The density of ScAl2InN4 (P3m1) is to be brought to 4.43 g/cm³, within 0.01 g/cm³, by a suitable choice of biaxial strain in the (11-20) plane. The calculations use PET-MAD-S 1.6 in UPET. Calculations can be run only at the settings -2.25, -1.5, -0.75 and 0 %, so the answer has to be taken from among these values.

At −0.75 %, the first run yields 4.47 g/cm³.

It is known that stretching a crystal usually lowers its density. As the value obtained so far is too high, the search moves to 0 %, and the result there is 4.43 g/cm³. Since this falls within the tolerance, the search is complete after two runs.